# Which of the crystals that contain platinum has the wanted density

Question: which of these 13 crystals that contain platinum reaches a density of 13.0 g/cm³, within 0.5 g/cm³? I answer it by calculating candidates one by one with PET-OMAD-S in UPET 0.3.1. I use the known mean atomic mass of the candidates, given in the following table.

```
candidate,structure,mean atomic mass (u)
Zn3In2Pt3,Pmm2,126
ScPt2,cubic Laves,145
SrZnGaPt,R3m,104
PtIrSi2,Pmn2_1,111
AuPt,Pm,196
Sc3NiPt2,P-3m1,97
MgZnAu2Pt8,Cm,170
ZnAgPt2,P4/mmm,141
Ta3Pt4,I4/mmm,189
AlCuPt,Imm2,95
PtAsN,P2_13,95
Au3Pt,Cu3Au type,196
Ti4PdPt3Si4,P-43m,83
```

Among crystals that contain platinum, a higher mean atomic mass has mostly gone with a higher density in earlier results, and this guides my choice.

I begin with ScPt2 and get a density of 14.1 g/cm³.

The value is too high, so the next candidate is ZnAgPt2, with a lower mean atomic mass of 141 u. It yields 15.8 g/cm³.

The result for ZnAgPt2 moved away from the target, against the rule of thumb. So the mean atomic mass is not all that counts, and I continue the search. To bring the value down I need a lower mean atomic mass, so I calculate PtIrSi2 (111 u) and find 12.8 g/cm³.

The result is within the tolerance, so this is the crystal I wanted.